For Mo (bcc), we search for the pressure that brings the volume per atom to 15.53 Å³. A result within 0.05 Å³ counts as a match. The method is PBE, and the program is the unnamed code. Only the following settings are possible for the runs: -2, -1, 0, 0.9, 2.1, 4.5, 9, 22.5 and 30 GPa.

At 0.9 GPa, the first run gives 15.73 Å³. The result was too high, so the setting had to change. From physics, pressure lowers the volume per atom. This points to 22.5 GPa, which gave 14.66 Å³. From the last two runs, a straight line puts the target near 4.94 GPa. We use 4.5 GPa, which is nearest. This gives 15.53 Å³. This is within the tolerance of the target, so the search ends.